Exercise: tuning the mean nearest-neighbour distance of Si9C (Cm) through the strain along [001] under uniaxial stress

We want the strain along [001] under uniaxial stress at which Si9C (Cm) has a mean nearest-neighbour distance of 2.1695 Å. A deviation of up to 0.0008 Å is acceptable. The calculations use SevenNet-0 in SevenNet 0.13.0. Runs are possible only at the settings -3.6, -2.4, -1.2 and 0 %.

A first calculation at 0 % yields 2.1853 Å. Physics helps here: stretching a crystal usually moves its atoms apart. The current value is too high. So we move to −1.2 %. Its result is 2.1803 Å. From the last two points, a straight line predicts the target at roughly −3.8 %. We choose −3.6 %, which is closest. The result is 2.1690 Å. This lies within the tolerance, so we are done.